At which pressure does the density of AlCo (CsCl type) come to 6.61 g/cm³, within 0.03 g/cm³? Calculations with PBE in VASP are used to answer this. Only the settings 0, 5, 10, 15 and 20 GPa were available for the runs.

A first run is made at 0 GPa and gives 6.16 g/cm³.
With the value too low, the choice of the next setting follows from the fact that pressure raises the density. It is 5 GPa, with a result of 6.32 g/cm³.
From a linear estimate through the last two runs, the target lies near 14.1 GPa, so the next run is at 15 GPa, the closest setting available. It gives 6.61 g/cm³.
This meets the target of 6.61 g/cm³: at 15 GPa, the value is 6.61 g/cm³, after three runs.